Searching among crystals that contain lead for a chosen longitudinal speed of sound

Which of 12 crystals that contain lead reaches a longitudinal speed of sound of 3.3 km/s, within 0.1 km/s? We compute candidates one by one using MACE-MPA-0 in MACE.

We already have the mean atomic mass of each candidate, listed here:

| candidate | structure | mean atomic mass (u) |
|---|---|---|
| BaTiSnPbO6 | Imm2 | 60.71 |
| La2TiPbO6 | R-3 | 62.89 |
| LiRePb2O6 | Fm-3m | 70.35 |
| SnPb2SeS2 | P3m1 | 112.70 |
| YPbPSe | P4/mmm | 101.51 |
| CsSnPbBr5 | Fmmm | 107.29 |
| BaGe2PbO6 | P4/mmm | 58.58 |
| Hf6GaPb | Pm-3 | 168.48 |
| SrZr2PbO6 | Fm-3m | 57.33 |
| Pb2SeS | P3m1 | 131.36 |
| AgPbBO4 | I-4 | 55.70 |
| SrPbSe2 | R-3m | 113.19 |

Within crystals that contain lead, earlier results show that a higher mean atomic mass mostly means a lower longitudinal speed of sound. The search relies on this rule for these crystals only.

Pb2SeS goes first, with a longitudinal speed of sound of 2.6 km/s.

We need a higher value and turn to SnPb2SeS2, with a lower mean atomic mass of 112.70 u. It returns 3.2 km/s.

This crystal fits 3.3 km/s, so the search closes after two runs.